For ScN (rock salt), we search for the share of Sc replaced by Al that brings the shear modulus to 178.2 GPa. A result within 3.0 GPa counts as a match. The method is PBEsol, and the program is Quantum ESPRESSO 7.5. The runs are limited to 0, 25, 50, 75 and 100 %.

We start at 25 %. The result is 170.0 GPa.

This is too low. One run does not show which way to go. So we make a second run at 0 %. It gives 167.7 GPa.

The last step went the wrong way. So the next run is at 50 %, on the other side. It gives 178.1 GPa.

This result is within the tolerance. The search took three runs in total.

Here are all the runs, from first to last.

```
share replaced (%)  shear modulus (GPa)
25                                170.0
0                                 167.7
50                                178.1
```